# Adjusting the strain along [100] under uniaxial stress to set the transverse strain of MnFeNiPt (Pmmm)

Using PBE in GPAW, we seek the strain along [100] under uniaxial stress for which the transverse strain of MnFeNiPt (Pmmm) comes to -0.630 %, allowing a tolerance of 0.100 %. Because the runs could be performed only at -3, -1.5, +1.5 and +3 %, the search for the wanted value is restricted to these settings.

At -3 %, the initial run gives 1.539 %. The value so far was too high. Because a crystal that is stretched in one direction usually shrinks across it, the next run used -1.5 %, which gave 0.768 %. Following a linear estimate of about +1.2 % from the last two runs, we take the closest available setting, +1.5 %, which gives -0.674 %. The result falls within the tolerance, which ends the search after three runs.